Calculations at the MACE-MPA-0 level in MACE were used to locate the strain along [100] under uniaxial stress at which Na2TaBiO6 (P4/mmm) attains a transverse strain of 0.12 %, to within 0.03 %. Runs can be carried out only at -2, -1, +1 and +2 %, with no intermediate settings.

A first calculation at -2 % gives a value of 0.27 %. It is known that a crystal that is stretched in one direction usually shrinks across it. As the value reached so far is too high, the search moves to the side this points to, where -1 % gives 0.13 %. With this result inside the tolerance, the search stops, having taken two runs in total.